**Finding the uniaxial strain along z that gives Zr (hcp) a chosen volume per atom**

Problem: find the uniaxial strain along z for which the calculated volume per atom of Zr (hcp) lies within 0.04 Å³ of 22.23 Å³. Method: LDA, in the unnamed code. Only the following settings are available for runs: -2.5, -2, -1, -0.5, 0, +0.5, +1, +1.5, +2 and +3 %.

The run at 0 % comes first and gives 21.80 Å³.
Because stretching a crystal usually gives it more volume, a result that is too low points toward +0.5 %. Running at +0.5 %, we obtain 21.90 Å³.
The linear estimate from the last two runs is about +2.15 %. The nearest setting we can use is +2 %, and it yields 22.23 Å³.
The value falls within the tolerance, so no further runs are needed. In all, the search took three runs.